From a set of 12 crystals that contain hafnium, a crystal with a volume per atom of 16.89 Å³ (tolerance 0.30 Å³) is sought. The calculations are carried out with PBEsol in VASP 6.6.1, for one candidate at a time.

The mean atomic mass of each candidate is already known and is listed below.

```
candidate	mean atomic mass (u)
SrHfAl2O6 (I-42m)	41.61
Hf2SiGe3N8 (Cm)	51.07
Hf7TaSi8 (Pmmm)	103.44
Hf3Ti2NbN6 (C2/m)	67.35
HfTi3S8 (C2/m)	48.21
Hf6C5N (P-3m1)	95.42
HfV3N4 (R-3m)	48.42
HfSiGe2O8 (Immm)	39.99
HfPt4Si3 (Pm)	130.38
Hf3AlN (Cmcm)	115.29
HfAl2Ru3 (P-3m1)	89.28
HfSiO4 (P2_1/m)	45.10
```

In earlier results for crystals that contain hafnium, those with a higher mean atomic mass have, for the most part, a larger volume per atom. The selection of candidates takes this into account.

The initial calculation, for SrHfAl2O6, returns 10.06 Å³. This lies below the target. With its higher mean atomic mass of 103.44 u, Hf7TaSi8 is calculated next and gives 16.81 Å³. This lies within the tolerance around the target of 16.89 Å³, so this crystal is the one sought. The search required two runs.